Selection by maximum zone-centre phonon frequency without LO shift within a set of crystals of space group Fm-3m

The goal is to find, among 10 crystals of space group Fm-3m, a crystal with a maximum zone-centre phonon frequency without LO shift of 317 cm⁻¹. A deviation of 10 cm⁻¹ is accepted. The maximum zone-centre phonon frequency without LO shift of each candidate is computed separately with PET-OMat-S in UPET.

Earlier calculations provide one volume per atom per candidate. The table lists these values.

```json
[
  {"candidate": "Ba2MgTeO6", "volume per atom (Å³)": 13.99},
  {"candidate": "Cu6Br3N", "volume per atom (Å³)": 17.48},
  {"candidate": "MnZnF6", "volume per atom (Å³)": 14.51},
  {"candidate": "Zn3WS6", "volume per atom (Å³)": 21.47},
  {"candidate": "Ba2LaTaO6", "volume per atom (Å³)": 16.80},
  {"candidate": "Sr2FeOsO6", "volume per atom (Å³)": 12.53},
  {"candidate": "TiNiF6", "volume per atom (Å³)": 14.81},
  {"candidate": "La2CrFeO6", "volume per atom (Å³)": 12.21},
  {"candidate": "Ba2TaRuO6", "volume per atom (Å³)": 13.67},
  {"candidate": "Rb2TiCl6", "volume per atom (Å³)": 29.91}
]
```

Among crystals of space group Fm-3m, a larger volume per atom mostly goes with a lower maximum zone-centre phonon frequency without LO shift. The search uses this rule to choose the next candidate.

1. The search begins with Ba2TaRuO6, which gives a maximum zone-centre phonon frequency without LO shift of 738 cm⁻¹.
2. This is too high. A crystal with a larger volume per atom is next: Rb2TiCl6, with 29.91 Å³. It gives 314 cm⁻¹.

This is the crystal that was looked for. No further candidates need to be checked.